# Which share of Te replaced by Se gives CdTe (zinc blende) the wanted longitudinal speed of sound

Finding the share of Te replaced by Se at which the longitudinal speed of sound of CdTe (zinc blende) is 3.295 km/s, within 0.020 km/s, took several SevenNet-l3i5 calculations in SevenNet 0.13.0, which I describe below. I should add that I can only run the calculations at 0, 25, 50, 75 and 100 % and at nothing in between.

My starting point was 100 %, and the result there was 3.443 km/s. Because the run at the end of the range already gave too high a value, the remaining candidates all lay on one side of it. Of those, 75 % was next, and it gave 3.284 km/s. Since this lies within the tolerance, the search was complete after two runs. Interpolating between the runs, exactly 3.295 km/s would be reached at about 76.7 %.